We ask at which biaxial strain in the (0001) plane the mean nearest-neighbour distance of NaRhO2 (R-3m) reaches 2.166 Å within 0.001 Å, and answer this with PBE calculations in SIESTA 5.4.2. We compute this quantity only at -0.75, 0, +0.75 and +1.5 %.

A first calculation at +1.5 % gives 2.185 Å. The value so far is too high. Since stretching a crystal usually moves its atoms apart, the next run uses 0 %, which gives 2.172 Å. Drawing a straight line through the two latest results places the target at about -0.69 %. At the nearest setting, -0.75 %, we find 2.166 Å. This run satisfies the tolerance and completes the search.